Let's find the biaxial strain in the (0001) plane at which the volume per atom of AlInSbP (R3m) hits 28.3 Å³, within 0.1 Å³. We use VASP with r2SCAN for each run. The settings we can run are -2, -1, 0, +1 and +2 %, and those are the only ones available to us.

Starting at 0 %, we get 27.5 Å³. The value so far is too low. We know that stretching a crystal usually gives it more volume, so the next setting should be on the side this points to. That is +2 %, and it gives 28.3 Å³. That meets the target: at +2 % the value is 28.3 Å³, close enough to 28.3 Å³. It took two runs in total.